**Setting the biaxial strain in the (100) plane for a given mean nearest-neighbour distance of TiVO4 (Cmmm)**

Sought is the biaxial strain in the (100) plane at which TiVO4 (Cmmm) has a mean nearest-neighbour distance of 1.9087 Å (within 0.0020 Å). Calculations with PBEsol in VASP 6.6.1 are used for this. Runs may be carried out at -2.4, -1.2, 0, +1.2 and +2.4 %, and at no other settings.

The first run is made at 0 %, and 1.9203 Å is obtained. It is known that stretching a crystal usually moves its atoms apart. With the current value too high, the search was therefore moved to −2.4 %, which gave 1.8964 Å.

Linear estimation from the last two runs points to about −1.2 %, so −1.2 % is used as the nearest setting. This yields 1.9083 Å. The target of 1.9087 Å is reached within the tolerance. No further settings were tried.